Adjustment of the strain along [100] under uniaxial stress to reach a chosen volume per atom for CoNi2Si6 (Immm)

At what strain along [100] under uniaxial stress does the volume per atom of CoNi2Si6 (Immm) reach 12.998 Å³, to within 0.006 Å³? This is answered with a series of PET-OMat-S calculations in UPET. Calculations can be carried out only at -1, 0, +1 and +2 %, so any answer is restricted to these settings.

The first run, at +2 %, gives 13.125 Å³.

Because stretching a crystal usually gives it more volume and the current value is too high, the workflow selects 0 % as the next setting. It returns 13.044 Å³.

Drawing a straight line through the two most recent points suggests about -1.1 %. The closest setting that can be used is -1 %, yielding 13.001 Å³.

As this falls within the tolerance, the search is complete after three runs.